Which of 11 crystals that contain strontium has a formation energy of -3.18 eV/atom, within 0.08 eV/atom? You calculate the formation energy for one candidate at a time with optB88-vdW in SIESTA 5.4.2.

The following table shows, for each candidate, the volume per atom that earlier calculations report.

| candidate | volume per atom (Å³) |
|---|---|
| Sr2LaNbO6 (Fm-3m) | 16.2 |
| SrO (NiAs type) | 17.1 |
| BaSrZn2S2O2 (Amm2) | 19.0 |
| Sr2TiBiO6 (P4/mmm) | 14.4 |
| Sr3As2 (Fdd2) | 36.7 |
| BaSrZr2O6 (Fm-3m) | 14.8 |
| SrO (rock salt) | 17.3 |
| Sr3As2 (R-3c) | 37.1 |
| SrSnO3 (cubic perovskite) | 14.0 |
| SrZnO2 (P4/mmm) | 14.2 |
| Sr3As2 (Immm) | 39.7 |

Among crystals that contain strontium, those with a larger volume per atom mostly have a higher formation energy in earlier results, and this guides our choice.

For Sr3As2 (Immm), the first candidate, you obtain -1.21 eV/atom.

To bring the value down, you take SrO (NiAs type), with a smaller volume per atom (17.1 Å³), and obtain -3.16 eV/atom.

SrO (NiAs type) meets the target with -3.16 eV/atom, after two runs.